Finding the strain along [001] under uniaxial stress that gives GaSb (zinc blende) a chosen transverse strain

We vary the strain along [001] under uniaxial stress for GaSb (zinc blende). The goal is a transverse strain of 0.48 %, within 0.05 %. The calculations use PET-OMat-S in UPET 0.3.1. The runs are limited to -1.6, -0.8, +0.8 and +1.6 %.

At -0.8 %, the first run gives 0.25 %. The last result was too low. The next step follows from the fact that a crystal that is stretched in one direction usually shrinks across it. We therefore try -1.6 %. The run gives 0.49 %. This value is close enough to the target. No further runs are needed.